## Adjustment of biaxial strain in its plane to reach a chosen mean nearest-neighbour distance for NbSbSe4 (single layer)

The aim is to find the biaxial strain in its plane that brings the mean nearest-neighbour distance of NbSbSe4 (single layer) to 2.6417 Å within 0.0008 Å, using PBE calculations performed in GPAW 26.7.0. The available runs are restricted to the settings 0, +0.75, +1.5 and +3 %.

The search starts at +1.5 %, where the result is 2.6459 Å. The last value was too high. Because stretching a crystal usually moves its atoms apart, the search continued at 0 %, where the value is 2.6374 Å. From the last two runs, a linear estimate puts the target at approximately +0.76 %. The next run is therefore at +0.75 %, the nearest setting available, and gives 2.6420 Å. This lies within the tolerance, and the search is complete after three runs.